For VCoSi (Pnma), I searched for the shear strain between [001] and [010] that gives a mean nearest-neighbour distance of 2.3091 Å within 0.0008 Å, using calculations with PET-OMAD-S in UPET. Runs were possible only at 0, +1.12, +2.25 and +3.38 %, so I had to choose from these values.

My first run, at +1.12 %, gave 2.3042 Å.

Since the result was too low and a single run did not show the direction, I ran a second calculation at 0 %, which gave 2.3091 Å. Because this result is within the tolerance of the target, I did not need any further runs.